The question was at which biaxial strain in the (001) plane the volume per atom of LaYTaNbO8 (P2) reaches 13.31 Å³, within 0.02 Å³. We answered it with CHGNet 0.3.0+D3(BJ) calculations in the chgnet package. Calculations could be set up at -0.75, 0, +0.75 and +1.5 % and at no other settings.

A first run was made at -0.75 % and gave 12.99 Å³. Because stretching a crystal usually gives it more volume and the last result was too low, the next setting followed directly: 0 %. Its run gave 13.09 Å³. A linear estimate from the last two runs gave about +1.65 %. At +1.5 %, the nearest available setting, the result was 13.30 Å³. With that, the target was met and the search was closed.

Below, the runs described so far are listed in the order they were carried out.

| strain (%) | volume per atom (Å³) |
|---|---|
| -0.75 | 12.99 |
| 0 | 13.09 |
| 1.5 | 13.30 |